# Search among crystals that contain nitrogen for a given shear modulus

Sought among 10 crystals that contain nitrogen: a shear modulus of 113.73 GPa, within 3.00 GPa. Candidates are calculated one at a time with PBEsol in VASP 6.6.1. The formation energy of the candidates, from earlier calculations:

| candidate | structure | formation energy (eV/atom) |
|---|---|---|
| GaN | R-3m | -0.0934 |
| TiNb2CN2 | I4/mmm | -1.2171 |
| TiNbN | P3m1 | -1.2531 |
| ScTi2N3 | Immm | -1.9925 |
| ZrNbNO3 | P2_1 | -2.6906 |
| Ga3InN4 | P-4m2 | -0.4370 |
| Sc4InN5 | I4/m | -1.6162 |
| Y2AlInN4 | R3m | -1.1091 |
| InBAsN | P3m1 | -0.0975 |
| Sc2GaN3 | P-3m1 | -1.4309 |

Among crystals that contain nitrogen, those with a higher formation energy have mostly had a lower shear modulus in earlier results, which guides the search.

For Ga3InN4, the first candidate, shear modulus is 87.55 GPa. Since the target is undershot, the next candidate is Y2AlInN4, whose formation energy is lower at -1.1091 eV/atom, and it returns 94.18 GPa. Below the target, so a lower formation energy is tried next. Sc2GaN3, at -1.4309 eV/atom, gives 116.60 GPa. This crystal is the one looked for, and the search ends here.